Search of crystals of space group Cmmm for a set value of formation energy

The aim is to find which of 13 crystals of space group Cmmm has a formation energy of -2.02 eV/atom, to within 0.10 eV/atom. The formation energy is calculated with r2SCAN in VASP 6.6.1, one candidate at a time.

The table below gives the mean nearest-neighbour distance of each candidate, taken from earlier calculations.

| candidate | mean nearest-neighbour distance (Å) |
|---|---|
| TiSi3O8 | 1.79 |
| Al3Cu5 | 2.50 |
| TiSiO4 | 1.82 |
| GaMo3 | 2.69 |
| Hf2NbN3 | 2.20 |
| Ca3ZrSn2O9 | 2.14 |
| ZrSn2Pb3O9 | 2.18 |
| Sc2GaInN4 | 2.20 |
| RuGeO4 | 1.91 |
| Ti4Al3Ga | 2.80 |
| HfSiO4 | 1.84 |
| NiIr2RuSi8 | 2.38 |
| ZrSiO4 | 1.85 |

Previous work on crystals of space group Cmmm shows that a larger mean nearest-neighbour distance usually goes with a higher formation energy. Within crystals of space group Cmmm, this serves as a guide when choosing which candidate to calculate.

Beginning with Ca3ZrSn2O9, the result is -2.74 eV/atom.

Too low, so the search moves to a larger mean nearest-neighbour distance. NiIr2RuSi8, at 2.38 Å, yields -0.42 eV/atom.

Too high, so the search moves to a smaller mean nearest-neighbour distance. ZrSn2Pb3O9, at 2.18 Å, yields -1.97 eV/atom.

Being within the tolerance, this crystal satisfies the search, and no further candidates are examined.